Among 9 single layers, the aim is an effective hole mass of 0.150 mₑ (tolerance 0.020 mₑ). Candidates are calculated one by one using PBEsol in CP2K. Below, each candidate is given with its minimum direct gap from prior calculations.

| candidate | minimum direct gap (eV) |
|---|---|
| WMoSeS3 | 1.81 |
| Sn2SbPCl2 | 0.76 |
| BiSbSe3 | 1.06 |
| Sn3Se2S4 | 0.93 |
| Sn2BiPCl2 | 0.34 |
| BiSbS3 | 1.22 |
| SnO | 3.03 |
| BiSbTe3 | 1.03 |
| Mo3Se2S4 | 1.74 |

For single layers, a larger effective hole mass has mostly been found together with a larger minimum direct gap, and the selection relies on this. The search begins with BiSbS3. Its calculated effective hole mass is 0.777 mₑ. The result exceeds the target. We turn to Sn2SbPCl2, whose minimum direct gap is smaller at 0.76 eV, and obtain 0.156 mₑ. No further candidates need to be examined, since this crystal meets the tolerance.